Search among crystals that contain tin for a given net spin moment per atom

To find which of 12 crystals that contain tin has a net spin moment per atom of 0.537 μB within 0.050 μB, I calculated the candidates one by one using VASP at the PBE level. I list below the density of states near the Fermi level of the candidates, as known from earlier calculations.

| candidate | DOS within 0.2 eV of the Fermi level (states/eV per atom) |
|---|---|
| LaRu3Sn2 (P6/mmm) | 1.1 |
| ErAuSn (half-Heusler) | 1.9 |
| CdFe3Sn (R3m) | 0.9 |
| FeWSn2 (P2_1) | 0.8 |
| TiSiSnC (Pmm2) | 0.6 |
| CoNiSn2 (Pmm2) | 0.6 |
| Mn6GeSnC2 (P4/mmm) | 0.8 |
| Sr2RuSnO6 (P4/mmm) | 0.3 |
| Mn6GeSn (P4/mmm) | 1.1 |
| Fe3SiSn (R3m) | 0.7 |
| ZnFeSn8 (C222) | 0.5 |
| VSnH3 (Cmcm) | 0.4 |

Earlier results for crystals that contain tin show that those with a higher density of states near the Fermi level mostly have a larger net spin moment per atom, and I used this to guide the choice. I began with TiSiSnC, which gave 0.300 μB. With the result too low, a higher density of states near the Fermi level was called for, and FeWSn2 (0.8 states/eV per atom) came next, giving 0.520 μB. That places the crystal within the tolerance, and the search among the candidates ended there.